Calculations with AM05 in ABINIT were performed for one candidate at a time, in order to identify among 9 crystals that contain nitrogen one whose minimum direct gap is 2.595 eV, within 0.200 eV. The following table gives the known mean atomic mass of every candidate.

```
candidate        mean atomic mass (u)
ScAlBN3 (P3m1)                   20.8
AlInBN3 (P3m1)                   32.4
Ca3BiN (Pm-3m)                   68.6
GaAlN2 (P3m1)                    31.2
Al5InN6 (R3)                     27.8
Al5GaN6 (R3)                     24.1
Li2CN2 (I4/mmm)                  10.8
BN (wurtzite)                    12.4
BN (NiAs type)                   12.4
```

Earlier results for crystals that contain nitrogen show that those with a higher mean atomic mass mostly have a smaller minimum direct gap. This relation was used to guide the choice of candidates.

1. The calculation for BN (wurtzite), taken first, gave 8.269 eV.
2. A crystal with a higher mean atomic mass was needed after this high value, and Ca3BiN, at 68.6 u, was calculated, giving 0.306 eV.
3. A crystal with a lower mean atomic mass was needed after this low value, and AlInBN3, at 32.4 u, was calculated, giving 1.075 eV.
4. Too low a result led to the choice of a crystal with a lower mean atomic mass, namely ScAlBN3 (20.8 u), which yielded 2.708 eV.

With this, the sought crystal was found after four runs in total.